### Choosing the thickness of a film with (110) faces that gives YAl (CsCl type) a wanted density of states near the Fermi level

We want the thickness of a film with (110) faces at which YAl (CsCl type) has a density of states near the Fermi level of 0.591 states/eV per atom, give or take 0.030 states/eV per atom. To find it we run LDA calculations with GPAW. The starting point is a set of structures relaxed with PBEsol, a different method from the one behind these results. What we have to work with is a fixed set of settings, namely 7.6, 10.1, 12.6 and 15.1 Å.

First we try 7.6 Å. That gives 1.113 states/eV per atom. The first run lay at the limit of the available settings, and its value is too high. Of the settings left, 10.1 Å is taken next. The result is 0.603 states/eV per atom. That is close enough, and with two runs made the search is finished.